We set out to find which of 10 crystals of two elements has a density of 2.24 g/cm³, within 0.20 g/cm³, calculating the density with rVV10 in the unnamed plane-wave code for one candidate at a time. We started from the known mean atomic mass of all candidates, given in the table below.

\begin{tabular}{lrr}
\hline
candidate & structure & mean atomic mass (u) \\
\hline
GeTe & wurtzite & 100 \\
GaS & R3m & 51 \\
PbS & Cmcm & 120 \\
GeS & rock salt & 52 \\
Bi2Te3 & R-3m & 160 \\
AgF2 & Pbca & 49 \\
FeCl2 & C2/m & 42 \\
SiS2 & P2\_1/c & 31 \\
ZrTe2 & P6\_3/mmc & 115 \\
GeTe & R3m & 100 \\
\hline
\end{tabular}

Since earlier work on crystals of two elements found that a higher mean atomic mass usually accompanies a higher density, the candidates were chosen with this in mind.

The first candidate was ZrTe2, whose density came out as 5.99 g/cm³.

Since the value lay above the target, the next candidate was SiS2, which has a lower mean atomic mass of 31 u, and its calculation returned 2.21 g/cm³.

This is the crystal that was sought, so the search ended here after two runs.